# Setting the Debye temperature of Cd3CoS4 (Amm2) by varying the share of S replaced by Se

This part of the report searches for the share of S replaced by Se that gives Cd3CoS4 (Amm2) a Debye temperature of 212 K, within 2 K, based on calculations with PET-OMat-S in UPET. Only the settings 25, 50, 75 and 100 % were available for the runs.

Starting at 100 %, the calculation returns 200 K. A value below the target was obtained in the first run, which used a setting at one end of the range. The search is therefore continued on the one remaining side, with 75 %. The result is 205 K.

A linear estimate from the last two runs puts the target near 40 %, so I chose the nearest available setting, 50 %, where the result is 213 K. This is close enough to the target of 212 K, so the search ended after three runs.